Our goal was a density of 4.03 g/cm³, within 0.01 g/cm³, for Cs2PtCl6 (Fm-3m). The question was which share of Cs replaced by Rb gave this, and we found out by calculation with r2SCAN in VASP. We restricted ourselves to 0, 25, 50, 75 and 100 %, because no calculations could be carried out at any other setting.

At 0 %, the first calculation gave 4.08 g/cm³. We had started at one end of the range, and the result there was already too high. Because no setting lay further out on that side, the search could only continue in the other direction. The next run used 50 % and returned 3.98 g/cm³. A straight line through the last two runs reached the target at about 25 %. The nearest setting available was 25 %, which gave 4.03 g/cm³. Since this was close enough to the target of 4.03 g/cm³, no further runs were needed.